## Adjustment of share of N replaced by O toward a set lattice parameter c for Si3Ge3N8 (P-6)

The lattice parameter c of Si3Ge3N8 (P-6) was to be brought to 3.025 Å, within 0.001 Å, by choosing the share of N replaced by O. Each run used PET-OMat-S in UPET. Runs were possible only at 0, 4.17, 6.25 and 12.5 %.

A first calculation at 4.17 % returned 3.018 Å. Since the result was too low and the direction was not yet known, a run at 0 % was added. It returned 3.016 Å. The value went the wrong way. The run at 6.25 %, on the other side, gave 3.020 Å. A straight line through the two latest runs gave about 14.1 % for the target, so the next run was at 12.5 %, the closest available. It gave 3.025 Å. This was within the tolerance, and the search for 3.025 Å ended after four runs.